Which crystal, of 12 crystals of space group F-43m, reaches a mean nearest-neighbour distance of 1.7836 Å, within 0.0300 Å? Candidates are calculated singly with BLYP in SIESTA.

Candidates with their known mean atomic mass:

```
candidate  mean atomic mass (u)
Be5Au                        40
TiAlCuIr                     83
Be5Pt                        40
ZnIn4CuO8                    51
TiGeO4                       31
CsRbGeF6                     45
MgZrAlIr                     84
MgZrInIr                    106
MgZnIn4O8                    48
CsRbVF6                      43
ZnIn4CdO8                    55
CsRbSiF6                     40
```

For crystals of space group F-43m, earlier results link a higher mean atomic mass to a larger mean nearest-neighbour distance in most cases, which helps pick the next candidate.

The search starts with CsRbVF6, which gives 2.1783 Å. Too high. Next comes TiGeO4, with a lower mean atomic mass of 31 u. Result: 1.7833 Å. That matches 1.7836 Å within the tolerance. The search stops after two runs.